Tuning the density of Li6BiSb (R-3m) by biaxial strain in the (0001) plane

At what biaxial strain in the (0001) plane would the density of Li6BiSb (R-3m) reach 4.249 g/cm³, within 0.006 g/cm³? Calculations with r2SCAN in VASP were used to find out. Only a fixed set of settings was available for the simulations: -0.5, 0, +0.5 and +1 %.

The initial run was made at 0 % and gave 4.290 g/cm³. With the current value too high, the search drew on a basic fact: stretching a crystal usually lowers its density. Following it, the next run was made at +1 % and gave 4.202 g/cm³. According to a linear estimate from the last two points, the target lay at about +0.47 %. The run at +0.5 %, the nearest setting, gave 4.245 g/cm³. This result fell within the tolerance, so no further runs were needed. In all, the search took three runs.